This entry tracks the search for the biaxial strain in the (0001) plane that brings the strain normal to the plane of CdAs2O6 (P-31m) to 1.5 %, within 0.1 %, using LDA calculations in SIESTA. Runs exist for -1.5, -0.75, +0.75 and +1.5 % and for no other settings.

A first calculation at +0.75 % comes out at -0.7 %. So far the result is too low. We know that a crystal that is stretched in a plane usually gets thinner across it, so the search moves to -0.75 %. That run gives 0.7 %.

A linear estimate from the last two runs points to about -1.61 %. We use -1.5 %, the closest setting available, and get 1.5 %. That result is within the tolerance, which ends the search.